# Dependence of the lattice parameter a of LiInO (C2/m) on pressure

The question was at which pressure the lattice parameter a of LiInO (C2/m) comes to 6.3434 Å, within 0.0200 Å. We answered it with rev-vdW-DF2 calculations in CP2K. Only the settings 0, 2, 4 and 8 GPa can be computed.

At 0 GPa, the first calculation gave 6.4342 Å. So far the result is too high. It is known that pressure usually shortens the lattice parameters. The search therefore moves to 2 GPa. There the value is 6.3464 Å. This lies within the tolerance of the target value. No further runs are needed.